**Search among crystals of space group P-3m1 for a target density**

Which of 9 crystals of space group P-3m1 has a density of 3.48 g/cm³, within 0.20 g/cm³? The density is calculated with GFN1-xTB in tblite, one candidate at a time.

For all candidates the mean atomic mass is known in advance, as listed here.

| candidate | mean atomic mass (u) |
|---|---|
| Al3AsP2 | 36 |
| Ag3IBr2 | 102 |
| W2SeS3 | 90 |
| SiC5 | 15 |
| AlIn2P3 | 58 |
| Cu3IBr2 | 80 |
| SiC2 | 17 |
| WMoSe4 | 99 |
| Ag3Br2Cl | 86 |

Earlier results for crystals of space group P-3m1 show that those with a higher mean atomic mass mostly have a higher density. This guides the choice of candidates.

1. For the first candidate, WMoSe4, the density is found to be 8.53 g/cm³.
2. This is too high, so a crystal with a lower mean atomic mass is taken next: SiC5, whose mean atomic mass is 15 u. It gives 3.35 g/cm³.

The crystal therefore meets the requirement, and the search stops after two runs.